# ZrS2 (CdI2 type): number of layers required for a given minimum direct gap

The number of layers is sought at which ZrS2 (CdI2 type) has a minimum direct gap of 2.88 eV (tolerance 0.01 eV). Runs are done with HSE06@PBE in GPAW. All structures were first relaxed with PBE+D3(BJ) and then used as input. No settings other than 1, 2, 3 and 4 layers can be run.

The initial calculation is made at 4 layers and returns 2.72 eV.

With 3 layers, the next run gives 2.77 eV. This follows from the first run, which used the outermost setting and returned a value that was too low, so only one side of the range was left to search.

The value moved toward the target without reaching it. A run further on, at 2 layers, yields 2.83 eV.

The last step went the right way but not far enough. The next run, at 1 layer, gives 2.88 eV.

That meets the target of 2.88 eV within the set tolerance, so no further runs are needed.